### Selecting from films with (010) faces by electron affinity

Among 13 films with (010) faces, we look for an electron affinity of 4.844 eV, allowing 0.100 eV. Candidates are calculated one after another with RPBE in VASP. All structures had been relaxed with PBEsol before these calculations.

For each candidate, the band gap is already known from earlier calculations:

```
candidate,crystal structure,film,band gap (eV)
ZnCdF4(010),Cmmm,14.0 Å,2.88
PtI2(010),P2_1/c,12.8 Å,0.50
TaAlO4(010),C2/c,15.0 Å,3.13
CaH2(010),Pnma,7.1 Å,3.16
InAlN2(010),Pmc2_1,17.3 Å,1.07
Ge2SeS(010),Cm,5.8 Å,0.57
YTaO4(010),P2_1/c,4.9 Å,4.46
ScAlGaN3(010),Imm2,8.7 Å,1.98
PtGeO3(010),Cc,17.6 Å,0.45
Pb6SeS5(010),C2/m,12.6 Å,1.08
HfO2(010),P2_1/c,7.8 Å,1.74
Ba2LaTaO6(010),C2/m,12.1 Å,2.32
Rb2S(010),Pnma,10.1 Å,1.47
```

Since earlier results for films with (010) faces mostly pair a larger band gap with a smaller electron affinity, we choose candidates accordingly.

1. Starting with Pb6SeS5(010), we obtain an electron affinity of 3.257 eV.
2. Since the value falls short, we try PtGeO3(010), whose band gap is smaller at 0.45 eV. It gives 5.179 eV.
3. By a linear estimate the target lies at a band gap of about 0.56 eV. Ge2SeS(010) (0.57 eV) is the nearest candidate left and gives 3.989 eV.
4. The value is too low, and PtI2(010), having a smaller band gap of 0.50 eV, is therefore examined. It gives 4.885 eV.

This crystal is the one we were looking for, and the search ends here after four runs.